The biaxial strain in the (11-20) plane at which YCd2 (P6/mmm) reaches a desired density of states near the Fermi level

To find where the density of states near the Fermi level of YCd2 (P6/mmm) comes to 0.740 states/eV per atom, within 0.005 states/eV per atom, we vary the biaxial strain in the (11-20) plane and calculate each setting with PW91 in SIESTA 5.4.2. All calculations start from crystal structures that PBE has already relaxed. Each candidate setting must come from this list: 0, +1.5, +3 and +4.5 %.

At 0 %, the calculation returns 0.729 states/eV per atom. The search starts at an extreme setting, and the value there is too low. That leaves only one direction to go. Setting +1.5 % comes next and yields 0.752 states/eV per atom. The target of 0.740 states/eV per atom lies between the results for 0 % and +1.5 %, two neighbouring settings, yet neither result falls within the tolerance. The closer one is 0 %, with 0.729 states/eV per atom. A straight line between the two results reaches the target at about +0.7 %.